At which share of Sc replaced by Ga does ScN (rock salt) have a lattice parameter a of 4.32 Å, within 0.01 Å? The calculations below, done with r2SCAN in VASP, answer this. Runs are possible only at 0, 25, 50, 75 and 100 %.

At 0 %, the first run gives 4.51 Å. With the first run at the limit of the range giving a value that was too high, every remaining setting lies on one side of it. Next in line was 50 %, which gave 4.39 Å.

The linear estimate from the last two runs is about 79 %. The closest setting available is 75 %, giving 4.32 Å. That is close enough to 4.32 Å, so no further runs are needed.